Using UPET 0.3.1 with PET-MAD-S 1.6, we determined which share of Cd replaced by Hg brings the mean nearest-neighbour distance of CdTe (zinc blende) to 2.8410 Å, allowing a deviation of 0.0005 Å. Runs are available at 0, 25, 50, 75 and 100 % and at no other settings.

The initial setting of 100 % results in 2.8490 Å. Since the first run was made at an extreme setting and the value obtained was too high, the remaining settings all lie on one side. Of these, 50 % is the next, and it gives 2.8395 Å.

The results at 50 % and 100 % enclose the target. A run at the intermediate setting 75 % gives 2.8407 Å. This lies within the tolerance, and the search ends here. Interpolation between the calculated points suggests that exactly 2.8410 Å corresponds to approximately 75.9 %.